We want to find the shear strain between [001] and [110] at which TaMo (CsCl type) attains a Fermi velocity of 7.570 ×10⁵ m/s, to within 0.002 ×10⁵ m/s. This is done with a series of calculations using PBE in CP2K. The settings available for the runs are limited to 0, +1.8, +3.6 and +5.4 %.

The search opens with a run at +5.4 %, and the result is 7.658 ×10⁵ m/s. With the first setting at the end of the range giving a value that is too high, there is only one direction left in which to look. The search therefore continues with +1.8 %, which yields 7.575 ×10⁵ m/s. Moving further in the same direction, to 0 %, follows from the last step having come up short. The result there is 7.570 ×10⁵ m/s. This meets the target of 7.570 ×10⁵ m/s within the tolerance, and so the search is finished.

The following table brings together all of these runs and keeps them in the order in which they were made.

```
strain (%)  mean Fermi velocity (×10⁵ m/s)
5.4                                  7.658
1.8                                  7.575
0                                    7.570
```